**Screening of crystals of space group P-43m for a chosen Young's modulus**

Among 13 crystals of space group P-43m, one with a Young's modulus of 63 GPa, within 4 GPa, was sought by calculating candidates in sequence with GPAW 26.7.0 and PBE.

I list below the formation energy of the candidates, as known from earlier calculations.

```
candidate  formation energy (eV/atom)
Al3GaSb4                       -0.174
Si3Ge5                          0.027
Ge3As4                         -0.001
Si5Sn3                          0.141
In4AsP3                        -0.251
Cd4Te3Se                       -0.495
Li3NbS4                        -1.181
Y4P2Se3                        -1.227
In4Sb3As                       -0.150
Cs4SnS4                        -1.002
SiGe4Pb3                        0.228
Al4AsP3                        -0.594
AlIn3As4                       -0.299
```

Among crystals of space group P-43m, a higher formation energy has mostly gone with a higher Young's modulus in earlier results. This guided the choice of candidates. A first calculation for Cs4SnS4 gave 13 GPa. The value was too low. In4AsP3 has a higher formation energy (-0.251 eV/atom) and gave 77 GPa. From the last two results, a linear estimate pointed to a formation energy of about -0.415 eV/atom. Among the remaining candidates, Cd4Te3Se was closest, with -0.495 eV/atom, and its result was 37 GPa. I estimated the required formation energy at about -0.336 eV/atom with a straight line through the last two points. AlIn3As4, at -0.299 eV/atom, was the closest match left and gave 69 GPa. The search produced no crystal with the desired property. The closest value, 69 GPa, was obtained for AlIn3As4. According to the computed results and the selection rule, a suitable crystal should have a formation energy between -0.495 eV/atom and -0.299 eV/atom, but none of the candidates still untried has a formation energy in that range.